Which of 10 crystals that contain magnesium has a band gap of 1.47 eV, within 0.10 eV? To find out, the band gap is calculated for one candidate at a time with r2SCAN in VASP. Before these calculations, the crystal structures had been relaxed with a different method, namely PBEsol. The following table gives the known mean atomic mass of each candidate.

```
candidate   structure  mean atomic mass (u)
NaMgSb         P4/nmm                    56
MgCd3HgS5         R3m                    72
Mg3CdO4            Cm                    31
MgZnCdS3       C222_1                    50
MgVBiO5        P2_1/c                    46
LaMgTl          P-62m                   123
Mg2ZnCdS3O         Pm                    42
Mg2CdP2         P-4m2                    45
Mg3ZnO4          Cmmm                    25
MgScPtSi       P6_3mc                    73
```

In earlier results for crystals that contain magnesium, a higher mean atomic mass has mostly been accompanied by a smaller band gap. We use this trend to decide which of the candidates to examine.

For the first candidate, Mg2ZnCdS3O, the band gap is found to be 1.80 eV. Being above the target, the result points toward a higher mean atomic mass, so we calculate MgZnCdS3 (50 u) and find 2.68 eV. The calculation for MgZnCdS3 goes against the rule of thumb, since the result moved away from the target. Other factors besides the mean atomic mass matter, but we continue the search. Since the value lies above the target, we turn to a crystal with a higher mean atomic mass, namely MgScPtSi with 73 u, and obtain 0.00 eV. Drawing a straight line through the two latest results, we expect the target near a mean atomic mass of 60 u. The closest remaining candidate is NaMgSb (56 u), which yields 1.46 eV. Because this result meets the target of 1.47 eV within the tolerance, this crystal is the one the search was after.